### The minimum direct gap of crystals of three elements and the search for a given value

The question was which of 16 crystals of three elements has a minimum direct gap of 4.0 eV, within 0.2 eV. The minimum direct gap had to be calculated with G0W0@PBE in VASP for one candidate at a time. Before these calculations, the structures were relaxed with PBEsol.

For all candidates the mean atomic mass was already available, as follows:

```
candidate     structure  mean atomic mass (u)
Si3Ge4Sn          P-43m                    62
HfTiO4             P6_3                    48
ScGaO3              R32                    33
Hf3TiO8           P-43m                    59
BeGeP2            I-42d                    36
BeSeO4              I-4                    25
HfNF       half-Heusler                    70
V2Zn2O7            C2/m                    31
CsPbI3           P4/mbm                   144
Mg3ZnO4            R-3m                    25
Sr2HfO4          I4/mmm                    60
SnSiO4           Pmn2_1                    35
ScGaSb2            P3m1                    90
GePbC2             P3m1                    76
MgHgSe2            P3m1                    96
BaMgGe     half-Heusler                    78
```

Among crystals of three elements, a higher mean atomic mass has mostly gone together with a smaller minimum direct gap in earlier results, and this guided the search.

I began with BaMgGe, whose minimum direct gap came out as 0.9 eV. That is too low, so I took a crystal with a lower mean atomic mass next: BeGeP2, with a mean atomic mass of 36 u. It gave 1.8 eV. This value is too low. A lower mean atomic mass was called for, so I chose BeSeO4, at 25 u, which gave 7.7 eV. This value is too high. A higher mean atomic mass was called for, so I chose SnSiO4, at 35 u, which gave 4.0 eV. The search can stop here, as this crystal matches the target value, 4.0 eV.